One candidate at a time, EAM runs in LAMMPS 22 Jul 2025 look for a crystal among 14 crystals of space group P4/mmm with an elastic constant C44 of 85.83 GPa, within 2.00 GPa. Each candidate's volume per atom, taken from earlier calculations:

```json
[
  {"candidate": "Ag6AuPd", "volume per atom (Å³)": 16.6},
  {"candidate": "CuPt2W", "volume per atom (Å³)": 14.7},
  {"candidate": "Fe5Pd4Pt", "volume per atom (Å³)": 13.2},
  {"candidate": "CoNi2Pt3", "volume per atom (Å³)": 12.7},
  {"candidate": "FePd3", "volume per atom (Å³)": 14.0},
  {"candidate": "Fe3Co4Ni5", "volume per atom (Å³)": 11.2},
  {"candidate": "Co3NiCu4", "volume per atom (Å³)": 11.4},
  {"candidate": "FePdPt2", "volume per atom (Å³)": 13.9},
  {"candidate": "FePd", "volume per atom (Å³)": 13.1},
  {"candidate": "FeAgPd6", "volume per atom (Å³)": 14.6},
  {"candidate": "NiAu2Pd", "volume per atom (Å³)": 14.9},
  {"candidate": "Co9PdPt2", "volume per atom (Å³)": 12.0},
  {"candidate": "CoNi6Pt", "volume per atom (Å³)": 11.2},
  {"candidate": "Fe5Co4Ni", "volume per atom (Å³)": 11.4}
]
```

Among crystals of space group P4/mmm, those whose volume per atom is larger have mostly shown a lower elastic constant C44 in earlier results. The search uses this as a guide.

First candidate: CoNi2Pt3, with an elastic constant C44 of 89.77 GPa. This is too high. The next candidate should have a larger volume per atom. Fe5Pd4Pt, at 13.2 Å³, gives 86.41 GPa. That matches the target of 85.83 GPa, so this is the crystal sought, found after two runs.